# Reaching a set effective electron mass in Lu2YSc3O9 (P3m1) by adjusting the biaxial strain in the (0001) plane

For Lu2YSc3O9 (P3m1), the biaxial strain in the (0001) plane is varied until the effective electron mass reaches 1.297 mₑ within 0.010 mₑ. Each run is a PBEsol calculation in VASP. No values are stored for settings other than -3, -1.5, 0, +1.5 and +3 %.

Starting at +1.5 % gives a value of 1.439 mₑ.

The value is above the target. With only one run, the direction is not yet known, so -1.5 % is tried next and gives 1.304 mₑ.

Since this lies within the tolerance of the target, no further runs are needed.